Which of the crystals that contain aluminium has the wanted transverse speed of sound

Among 12 crystals that contain aluminium, which one reaches a transverse speed of sound of 3.06 km/s, to within 0.05 km/s? Candidates are calculated one by one with PBEsol in Quantum ESPRESSO 7.5.

Below, the candidates are listed with their mean nearest-neighbour distance, taken from earlier calculations.

| candidate | mean nearest-neighbour distance (Å) |
|---|---|
| TaAlPb2O6 (P4/mmm) | 2.08 |
| AlGaIn2O6 (P-6m2) | 1.96 |
| AlBAs2 (P3m1) | 2.18 |
| Al2GaP2N (I-4m2) | 2.16 |
| AlB2N3 (I-4m2) | 1.65 |
| YAlO3 (P3m1) | 1.96 |
| Al3Ni4Sn (Im-3m) | 2.54 |
| Al4Sb3As (P-43m) | 2.56 |
| AlPtMo6 (Pm-3) | 2.51 |
| NbAlO4 (P2_1/c) | 1.92 |
| YAl2InN4 (I-4) | 1.98 |
| TiTaAl2 (Pmmm) | 2.79 |

For crystals that contain aluminium, earlier results suggest that a larger mean nearest-neighbour distance mostly goes with a lower transverse speed of sound, and the choice of candidates follows this.

Starting with AlPtMo6, the transverse speed of sound is 3.43 km/s. Above target. The next choice is Al4Sb3As, with a larger mean nearest-neighbour distance of 2.56 Å, giving 2.75 km/s. Below target. The next choice is Al3Ni4Sn, with a smaller mean nearest-neighbour distance of 2.54 Å, giving 3.05 km/s. That matches the target of 3.06 km/s, and the search stops after three runs.